Target volume per atom of Sr2LaTaAs4 (C2/m): determination of the strain along [010] under uniaxial stress

At which strain along [010] under uniaxial stress does the volume per atom of Sr2LaTaAs4 (C2/m) reach 26.25 Å³, within 0.01 Å³? Calculations with PET-MAD-S 1.6 in UPET 0.3.1 answer this. The accessible settings are limited to -0.5, 0, +0.5 and +1 %.

A first run at 0 % yields 26.33 Å³.

The value so far is too high. Since stretching a crystal usually gives it more volume, the next setting is -0.5 %, which gives 26.25 Å³. This meets the target within the tolerance, and no further runs are needed.